Selecting from crystals that contain lutetium by band gap

A band gap of 2.61 eV, within 0.20 eV, is sought among 15 crystals that contain lutetium, calculating the candidates one by one with rSCAN in GPAW. All structures used here had previously been relaxed with PBEsol.

The table gives the known mean atomic mass of each candidate.

| candidate | structure | mean atomic mass (u) |
|---|---|---|
| LuAlO3 | P6_3/mmc | 49.99 |
| LuGa2InO6 | Cm | 52.52 |
| LuNbO4 | P-4m2 | 55.31 |
| BaLu2Ta | P-6m2 | 167.06 |
| La4LuYO9 | Cm | 64.23 |
| Na3CaLuSe4 | P-43m | 66.66 |
| Lu2BiP | R-3m | 147.47 |
| LuVGe4 | F222 | 86.07 |
| LuTaO4 | P-4m2 | 69.99 |
| Lu2H2C | I-4m2 | 72.79 |
| BaLu2Hf | P-6m2 | 166.44 |
| BaLu2Zr | P-6m2 | 144.62 |
| LuAlO3 | R3c | 49.99 |
| LuTaSe4 | P-4m2 | 111.97 |
| LuCu5 | F-43m | 82.12 |

For crystals that contain lutetium, earlier results show that a higher mean atomic mass mostly goes with a smaller band gap, and this guides the choice.

For Lu2BiP, the first candidate, the band gap comes out as 0.00 eV.

Since the result is too low, LuVGe4 is taken next, with its lower mean atomic mass of 86.07 u. It gives 0.00 eV.

This result is too low, so a crystal with a lower mean atomic mass is taken next: LuAlO3 (R3c), with a mean atomic mass of 49.99 u. It gives 6.03 eV.

A straight line through the last two results puts the target at a mean atomic mass of about 70.45 u. Of the crystals left, LuTaO4 comes nearest, at 69.99 u, and gives 2.43 eV.

With this value inside the tolerance, the search is complete after four runs.